In this example we search for a value of the pressure. At that value, the volume per atom of Y2TaNbO8 (P2) should be 12.532 Å³, give or take 0.040 Å³. We use PBE in Quantum ESPRESSO 7.5 for every run. Keep in mind that only a few settings are available. They are 0, 4, 8 and 12 GPa.

First we try 12 GPa. We obtain 11.638 Å³. The current value is too low. Here the physics helps, since pressure lowers the volume per atom. The next setting is therefore 8 GPa. It gives 11.892 Å³. Draw a straight line through the last two runs. It reaches the target at about −2.1 GPa. The nearest available setting is 0 GPa, which gives 12.509 Å³. This value lies within the tolerance. The search ends after three runs.